Selecting from crystals that contain lithium by formation energy

Which of 12 crystals that contain lithium has a formation energy of −0.8620 eV/atom, within 0.0900 eV/atom? The formation energy is calculated with PBEsol in VASP, one candidate at a time. Earlier calculations give the mean nearest-neighbour distance of each candidate, as listed below.

| candidate | mean nearest-neighbour distance (Å) |
|---|---|
| LiNbO3 (Pna2_1) | 1.91 |
| Li2SO (P6_3mc) | 2.02 |
| Li4MgCdO4 (C2/m) | 1.97 |
| LiTa2AgO6 (R-3) | 2.02 |
| LiHC2O2 (P-1) | 1.32 |
| Li2Al3AgTe6 (P31m) | 2.74 |
| Li3SbS4 (I-42m) | 2.38 |
| LiPt2S3 (R-3m) | 2.42 |
| LiNbF3 (R-3c) | 1.93 |
| LiHf2InO6 (Pmm2) | 2.00 |
| LiGaTe2 (R3m) | 2.59 |
| LiLaZn4Ge4 (P4mm) | 2.60 |

Earlier results for crystals that contain lithium link mean nearest-neighbour distance and formation energy: where the mean nearest-neighbour distance is larger, the formation energy is mostly higher. This rule guides the search.

Calculated first, LiHf2InO6 gives a formation energy of −2.6779 eV/atom. Too low, so the search moves to a larger mean nearest-neighbour distance. Li2Al3AgTe6, at 2.74 Å, gives −0.4602 eV/atom. The last two results, joined by a straight line, suggest a mean nearest-neighbour distance of about 2.61 Å. Among the remaining crystals, LiLaZn4Ge4 at 2.60 Å is closest. It gives −0.2862 eV/atom. LiLaZn4Ge4 goes the wrong way, which shows that mean nearest-neighbour distance is not all that matters. The search continues from here. Since the value is too high, LiPt2S3 follows, with its smaller mean nearest-neighbour distance of 2.42 Å. The result is −0.6163 eV/atom. By a straight line through the last two results, the target lies at a mean nearest-neighbour distance of roughly 2.29 Å. Next is Li3SbS4 (2.38 Å), with a result of −0.8454 eV/atom. It is therefore the crystal that was sought, and no further candidates need checking.